At what pressure does the lattice parameter a of Nb2WMo (Pmm2) come to 3.1706 Å, within 0.0030 Å? To find out, we ran WC calculations in SIESTA 5.4.2 at several settings. Only the settings 0, 4, 8, 12 and 16 GPa are available for runs, so the search is limited to these.

Starting from 0 GPa, the result is 3.2060 Å.

Our current value is too high. Physics points the way here: pressure usually shortens the lattice parameters. Following that, we moved to 8 GPa and obtained 3.1726 Å. This lies within the tolerance of the target, so the search ends here, after two runs.